Among 15 crystals of four elements, one with a band gap of 2.59 eV ± 0.10 eV is sought. Each candidate is calculated in turn, using PBEsol in GPAW 26.7.0. All crystal structures come from a prior relaxation with r2SCAN.

Candidates and their known mean atomic mass:

| candidate | mean atomic mass (u) |
|---|---|
| BeAg2PbSe4 (I-4) | 93.5 |
| CdPb3Te2S2 (Cmm2) | 131.7 |
| GaBSbN (Pmn2_1) | 54.1 |
| TaWMo2As4 (Pmm2) | 107.0 |
| AlGaIn2Sb4 (Cm) | 101.7 |
| Zn2GeSn2O8 (C2/m) | 43.8 |
| GaCu2AgSe4 (I-42m) | 77.6 |
| Zr3TaGe2C2 (Cmm2) | 78.0 |
| Mg2GeSn2O8 (C2/m) | 37.4 |
| Cd2Ge2N3Cl3 (R3) | 51.8 |
| MgPb2TeO6 (Fm-3m) | 66.2 |
| Li2TaNbO6 (R3) | 38.4 |
| Sc2BeP2S (P-6m2) | 32.2 |
| Ba2HgB2O6 (R-3m) | 53.9 |
| Sc7Ga5Ge6O30 (P1) | 32.9 |

For crystals of four elements, earlier results indicate that band gaps mostly fall as mean atomic masses rise. Candidates are chosen accordingly.

First candidate: Li2TaNbO6. Its band gap is 3.36 eV. Too high. Next is GaBSbN, with the higher mean atomic mass of 54.1 u, giving 0.00 eV. From a straight line through the last two points, the target corresponds to a mean atomic mass of about 42.0 u. Zn2GeSn2O8, at 43.8 u, comes nearest among those left and yields 1.10 eV. Outcome: no match. Expected mean atomic mass: 38.4 u to 43.8 u, based on results to date and the rule guiding the search. Untried candidates in this interval: none. Closest: Li2TaNbO6, at 3.36 eV. Total: three runs.